Using UPET with PET-MAD-S 1.6, we determine the biaxial strain in the (0001) plane at which the mean nearest-neighbour distance of TaNbC (P3m1) comes to 2.182 Å, allowing a tolerance of 0.001 Å. Runs are limited to -1.5, -0.75, 0, +0.75 and +1.5 %, and no intermediate settings are available.

We begin at 0 %, which gives 2.192 Å. Physically, stretching a crystal usually moves its atoms apart. As the value so far is too high, the next run was made with −1.5 %, which yields 2.182 Å. The result is within the tolerance of the target value, so no further runs are needed.